Candidates are 17 films with (11-20) faces. Want surface energy at 1.03 J/m², within 0.08 J/m². PET-OMAD-S+D3(BJ) in UPET 0.3.1, one at a time. Mean nearest-neighbour distance of the candidates, from earlier calculations:

```
candidate	crystal structure	film	mean nearest-neighbour distance (Å)
TiSiC2(11-20)	P3m1	6.4 Å	1.875
AlGaPN(11-20)	P3m1	3.5 Å	1.923
Cd2SeS(11-20)	R3m	6.3 Å	2.493
CdPbTeSe(11-20)	P3m1	4.6 Å	2.690
Al2InP3(11-20)	P3m1	7.9 Å	2.356
MgZnO2(11-20)	R-3m	7.6 Å	2.038
Bi4Te3(11-20)	R-3m	4.5 Å	2.931
SrIn2P2(11-20)	P6_3/mmc	6.1 Å	2.590
InP(11-20)	wurtzite	10.4 Å	2.510
ScGaN2(11-20)	P3m1	5.0 Å	1.925
Al4InP5(11-20)	R3m	7.8 Å	2.344
Ga4InSb5(11-20)	R3m	6.6 Å	2.642
Al2AsP(11-20)	R3m	3.9 Å	2.331
ZnCdSe2(11-20)	R3m	4.1 Å	2.417
Zn2Cd2TeS3(11-20)	P3m1	8.1 Å	2.372
In2AsP(11-20)	R3m	4.2 Å	2.533
GaAlN2(11-20)	P3m1	6.3 Å	1.841
```

We pick using a trend seen before in films with (11-20) faces. Those with a larger mean nearest-neighbour distance mostly have a lower surface energy. The trend is not assumed beyond films with (11-20) faces.

Started with Zn2Cd2TeS3(11-20). Got 0.43 J/m². Under target, so smaller mean nearest-neighbour distance next. Candidate MgZnO2(11-20), mean nearest-neighbour distance 2.038 Å. Result: 2.45 J/m². From the last two results, a straight line points to a mean nearest-neighbour distance of about 2.273 Å. Ran Al2AsP(11-20) (2.331 Å): 0.99 J/m². The crystal we looked for is found. The search ends.